There are 13 crystals of two elements to choose from. We want one whose Young's modulus is 279.40 GPa, to within 10.00 GPa. The Young's modulus is calculated for each candidate in turn, with VASP at the LAK level.

Earlier calculations give the volume per atom of each candidate. The table below lists them.

```
candidate,volume per atom (Å³)
HfN (rock salt),11.762
CdS (zinc blende),26.651
GaN (rock salt),9.606
Mg3As2 (P-3m1),21.387
GaP (wurtzite),21.007
InN (zinc blende),16.188
LiBr (rock salt),20.782
TaN (rock salt),10.930
YN (rock salt),15.055
LaP (rock salt),28.750
AlSb (wurtzite),30.779
WO3 (ReO3 type),13.894
HfO2 (fluorite),10.873
```

In earlier results for crystals of two elements, candidates whose volume per atom is larger mostly have a Young's modulus that is lower. We rely on this when choosing.

For AlSb, the first candidate, we get 82.48 GPa. Below target. The next choice is LiBr, with a smaller volume per atom of 20.782 Å³. Its result is 43.90 GPa. Against expectation, LiBr lands further from the target. Other factors besides the volume per atom play a role. Since the value is too low, we look for a smaller volume per atom. GaN has 9.606 Å³. It gives 285.99 GPa. This crystal matches the target within the tolerance. The search is done.